For CaS (rock salt), the question is which pressure brings the entropy at 298 K to 27.89 J/(K·mol of atoms), within 0.09 J/(K·mol of atoms). Runs with PBEsol in Quantum ESPRESSO settle it. Calculations are available only at the following settings: 0, 1, 2, 3 and 4 GPa.

At 3 GPa, the starting point, the result is 26.48 J/(K·mol of atoms). The value is too low. Since one run alone does not show which way to go, we make a second at 1 GPa, which gives 27.39 J/(K·mol of atoms). Drawing a straight line through the last two results, we expect the target at about -0.1 GPa. The closest setting we can use is 0 GPa. It gives 27.91 J/(K·mol of atoms). The result meets the target of 27.89 J/(K·mol of atoms) within the tolerance, which ends the search after three runs.